Finding the strain along [0001] under uniaxial stress that gives TaNbC (P3m1) a wanted mean nearest-neighbour distance

Calculations with PBE in VASP are used to determine the strain along [0001] under uniaxial stress at which the mean nearest-neighbour distance of TaNbC (P3m1) comes to 2.190 Å, within a tolerance of 0.001 Å. The calculations, however, can only be carried out at -3, -1.5, 0, +1.5 and +3 %, and at no other settings.

We begin at 0 %, where the calculation yields 2.196 Å. The result up to this point is too high. It is known that stretching a crystal usually moves its atoms apart, so the setting has to be shifted accordingly, and with -1.5 % the calculation gives 2.193 Å. From the last two points, a straight line hits the target at about -3.0 %. Running at -3 %, as close as the settings allow, yields 2.190 Å. Since this is within the tolerance, no further runs are needed, and the search ends after three runs.